**InGaZnO4 (R3m): adjusting biaxial strain in the (0001) plane to reach a given mean nearest-neighbour distance**

Using UPET 0.3.1 at the PET-OMAD-S+D3(BJ) level, we searched for the biaxial strain in the (0001) plane giving InGaZnO4 (R3m) a mean nearest-neighbour distance of 1.9776 Å, within 0.0007 Å. We can carry out calculations at -1.5, -0.75, 0, +0.75 and +1.5 %, and at no other settings.

Starting at 0 %, we obtain 1.9739 Å. Stretching a crystal usually moves its atoms apart, as is well established. With the value too low, the search moves to +0.75 % and obtains 1.9773 Å. That is within the tolerance of the target, so the search stops here.